**Finding the thickness of a film with (11-20) faces at which Zn2Cd2TeS3 (P3m1) reaches a target electron affinity**

The goal is an electron affinity of 3.791 eV for Zn2Cd2TeS3 (P3m1), within 0.030 eV, by adjusting the thickness of a film with (11-20) faces. The runs below were done with PBEsol in the unnamed code. Of all the settings one might want, only 4, 6.1, 8.1 and 10.1 Å can actually be computed.

Starting at 8.1 Å, the calculation gives 3.910 eV. That is too high, and from one run alone it is not clear which way to go, so a second run is made at 4 Å. It gives 3.402 eV.

With the target between the values at 4 Å and 8.1 Å, the next setting is 6.1 Å. The result is 3.777 eV. That counts as a match for the target, and the search is finished after three runs.

For reference, the table below lists every run from above in the order they were run.

```
thickness (Å)  electron affinity (eV)
8.1                             3.910
4                               3.402
6.1                             3.777
```